At which biaxial strain in the (010) plane does the density of MgCdF4 (Cmmm) come to 4.414 g/cm³, within 0.020 g/cm³? Calculations with PBE in VASP 6.6.1 give the answer. Calculations are available only at the following settings: -3, -1.5, 0, +1.5 and +3 %.

The search begins with a run at +3 %. The result is 4.108 g/cm³. The value so far is too low. Since stretching a crystal usually lowers its density, the next run moves to +1.5 %, which gives 4.207 g/cm³.

Drawing a straight line through the last two results, we expect the target at about -1.6 %. The run at -1.5 %, the nearest setting we can use, gives 4.414 g/cm³. This is within the tolerance, so the search stops here.